Using MACE with MACE-MPA-0, runs at several values of the pressure are made until the density of Hf2TiPb3O9 (P4/mmm) is within 0.03 g/cm³ of 9.79 g/cm³. Runs are available only at the following settings: 0, 4, 8 and 12 GPa.

The first calculation is done at 4 GPa and comes out at 9.59 g/cm³.

The value so far is too low. Since pressure raises the density, the next setting to try is 8 GPa, and it gives 9.79 g/cm³. The result lies within the tolerance, and the search is finished.